This section describes a search among 13 crystals of space group I-4m2 for a mean nearest-neighbour distance of 1.752 Å, allowing 0.030 Å. Candidates are calculated one at a time with MACE-MPA-0 in MACE 0.3.16. Before the search begins, the mean atomic mass is known for all candidates. The values are listed below.

| candidate | mean atomic mass (u) |
|---|---|
| ZnCd2SeS2 | 72 |
| FeCoNi2 | 58 |
| GeSnO4 | 43 |
| SnSb2Te2S2 | 97 |
| ZrTiO4 | 34 |
| La3Ta2N3O4 | 74 |
| NaAlH4 | 9 |
| RuMoN | 70 |
| Mg2MnS3 | 33 |
| Ta2Al3N3O4 | 46 |
| GdYV2O8 | 40 |
| Hf2SiGeO8 | 49 |
| Na2LaNdO4 | 49 |

For crystals of space group I-4m2, earlier results indicate that the mean nearest-neighbour distance is mostly larger where the mean atomic mass is higher. The choice of candidates follows this trend. For ZrTiO4, the first candidate, the calculation yields 2.014 Å. The result lies above the target, and we therefore turn to a crystal with a lower mean atomic mass: NaAlH4, whose mean atomic mass is 9 u. It gives 1.773 Å. This value lies within the tolerance of the target, so this crystal is the one we were looking for.